We sought the pressure at which Cu3Pt (Cu3Au type) had a mean nearest-neighbour distance of 2.643 Å, within 0.002 Å, and answered the question with revPBE in SIESTA. Calculations could be performed at 0, 2.5, 5 and 7.5 GPa, and at these settings alone.

The first run, at 0 GPa, gave 2.656 Å. Because pressure usually brings the atoms closer together, and the value up to this point was too high, 5 GPa was taken as the next setting. It yielded 2.627 Å. A straight line through the two most recent runs met the target at roughly 2.2 GPa. Since 2.5 GPa was the nearest available setting, it was taken next. It gave 2.642 Å. With this value inside the tolerance, the search was complete after three runs.